We want to find the biaxial strain in the (001) plane at which FeCoNiPt (Pmmm) has a volume per atom of 12.15 Å³, give or take 0.02 Å³. The runs use PBEsol in VASP. We can run the calculation at -1, 0, +1 and +2 %, and at no other setting.

A first run at +1 % yields 12.03 Å³.

The result so far is too low, and stretching a crystal usually gives it more volume. On that basis the search continues with +2 %, which returns 12.14 Å³.

That is close enough to the target of 12.15 Å³, and the search stops after two runs.